# Finding the shear strain ε_xy that gives CaO (rock salt) the wanted energy above the undeformed crystal

For CaO (rock salt), I'm looking for the shear strain ε_xy that gives an energy above the undeformed crystal of 5.1 meV/atom ± 0.3 meV/atom, using PBE in the unnamed code. For this check, the available settings are +0.29, +0.57, +0.86, +1.14, +1.43, +1.71 and +2 %, so the answer has to come from one of those.

The first calculation, at +0.29 %, gives 0.1 meV/atom.
The value so far is too low. Since the energy rises as the crystal is deformed further, the next run goes to +0.86 %, which gives 1.0 meV/atom.
Right direction, not far enough yet. Going on to +1.43 % gives 2.7 meV/atom.
The last step went the right way but not far enough, so next is +2 %, further on. It gives 5.3 meV/atom.
That meets the target of 5.1 meV/atom within the tolerance. The search is finished.